Finding a crystal of chosen transverse speed of sound among crystals that contain titanium

Among 16 crystals that contain titanium, the task is to find a crystal whose transverse speed of sound is 3.071 km/s to within 0.080 km/s. The transverse speed of sound is calculated with r2SCAN, in the unnamed plane-wave code, candidate by candidate.

For each candidate, the volume per atom from earlier calculations is as follows.

| candidate | structure | volume per atom (Å³) |
|---|---|---|
| TiAlIr | I4mm | 14.86 |
| HfTi2C3 | I4/mmm | 11.00 |
| Ti2InB | P6_3/mmc | 16.21 |
| TiNbMo2 | P2/m | 16.27 |
| TiC | zinc blende | 13.13 |
| Ti2CuRu | P4/mmm | 14.33 |
| ZrHf2TiN4 | I-4m2 | 11.28 |
| TiPN3 | Amm2 | 12.74 |
| TiNbN2 | P-3m1 | 10.09 |
| TiNbRhMo | F-43m | 15.66 |
| TiTaAlMo | P4mm | 16.37 |
| Ti2N2O | Cmc2_1 | 16.36 |
| ZrTi2NbN4 | P4mm | 10.53 |
| TiNbN2 | P-6m2 | 10.29 |
| HfTiN2 | P4/mmm | 10.67 |
| HfTiN2 | Pmmn | 10.65 |

For crystals that contain titanium, earlier data link a larger volume per atom to a lower transverse speed of sound in most cases, and this steers the selection.

The search starts with HfTiN2 (P4/mmm), which gives 4.297 km/s.

Above target. Next is Ti2CuRu, whose volume per atom is larger, at 14.33 Å³. It returns 3.064 km/s.

Close enough to 3.071 km/s, so this crystal is the one looked for.